This section asks which share of Ga replaced by In gives GaAlP2 (R3m) a band gap of 1.404 eV, within 0.009 eV, and answers it with PBEsol calculations in VASP 6.6.1. Calculations can be done at 0, 33.3, 66.7 and 100 % and at no other setting.

A first calculation at 0 % yields 1.450 eV. A value that is too high at the outermost setting leaves a single direction open. The search therefore continues with 33.3 % and obtains 1.399 eV. The result lies close enough to 1.404 eV, so the search stops after two runs. Between the runs, an interpolation gives about 30.0 % as the setting for exactly 1.404 eV.